The question here is which thickness of a film with (110) faces gives InN (zinc blende) a minimum direct gap of 0.63 eV, within 0.04 eV. We calculate the minimum direct gap with WC, using Quantum ESPRESSO. Before these calculations, we relax the crystal structures with PBE. For this question, the available settings are 3.6, 7.1, 10.7 and 14.3 Å, and we cannot compute any values in between.

The first run, at 14.3 Å, gives 0.28 eV.

I start at one end of the range, and the result falls short. This leaves settings on one side only. With 7.1 Å, the value becomes 0.65 eV. Since the value is within the tolerance, the search ends.